The task here is to find the thickness of a film with (010) faces at which Ta2NbCN2 (Amm2) has a mean nearest-neighbour distance of 2.0720 Å, allowing 0.0020 Å either way. The calculations use MACE-MPA-0 in MACE. The settings at which I am able to carry out runs are 4.6, 9.2, 13.7 and 18.3 Å.

I begin at 18.3 Å, which gives 2.0895 Å.

Since I began at an extreme setting and the value was too high, every remaining candidate lies on one side of it. I therefore move to 9.2 Å and obtain 2.0727 Å.

The result is close enough to the target, so I end the search after two runs.